Pressure required for a target mean nearest-neighbour distance in Si3N4 (P6_3/m)

We want to find the pressure that brings the mean nearest-neighbour distance of Si3N4 (P6_3/m) to 1.732 Å, within 0.002 Å. The mean nearest-neighbour distance is calculated with MACE-MPA-0, using MACE. Calculations can be run only at the following settings: 0, 5, 10 and 20 GPa.

Starting at 0 GPa, the calculation gives 1.742 Å.
The value so far is too high. Since pressure usually brings the atoms closer together, the next run moves to 10 GPa, which gives 1.721 Å.
Drawing a straight line through the last two results gives about 4.8 GPa for the target. The closest setting that can be run is 5 GPa. It gives 1.731 Å.
At 5 GPa, the result is 1.731 Å, which meets the target. The search took three runs.

All of the runs described above appear in the table below, listed in order of execution.

| pressure (GPa) | mean nearest-neighbour distance (Å) |
|---|---|
| 0 | 1.742 |
| 10 | 1.721 |
| 5 | 1.731 |